The task is to find one of 13 crystals that contain cadmium whose band gap is 0.29 eV, within 0.05 eV. The band gap is obtained from calculations with PBEsol in VASP 6.6.1, made for a single candidate at a time. Previous calculations have already established the mean nearest-neighbour distance of the candidates, and these values are listed here.

| candidate | mean nearest-neighbour distance (Å) |
|---|---|
| NaCdO2 (P4/mmm) | 2.24 |
| Na2CdSiO4 (C222_1) | 1.87 |
| MgCd2SnS4 (P3m1) | 2.53 |
| ZnCd3SeS3 (R3m) | 2.42 |
| CdAu2GeTe4 (Amm2) | 2.69 |
| Zn4CdSe3S2 (I-4m2) | 2.40 |
| Cd2AuSn (F-43m) | 3.03 |
| CeCdPd (P-62m) | 2.87 |
| HgCdTe2 (R-3m) | 3.00 |
| Cd10Hg2Te10SeS (P1) | 2.73 |
| Cd5HgSeS5 (Cm) | 2.54 |
| Cd4SiSnO8 (I-4) | 1.92 |
| CdHgO2 (R3m) | 2.21 |

Earlier results for crystals that contain cadmium show that those with a larger mean nearest-neighbour distance mostly have a smaller band gap. This guides the choice among the candidates.

1. For the first candidate, ZnCd3SeS3, the band gap is found to be 1.00 eV.
2. To bring the result down, a crystal with a larger mean nearest-neighbour distance is chosen, namely Cd10Hg2Te10SeS at 2.73 Å, and it yields 0.26 eV.

This time the target is met: Cd10Hg2Te10SeS gives 0.26 eV, found after two runs.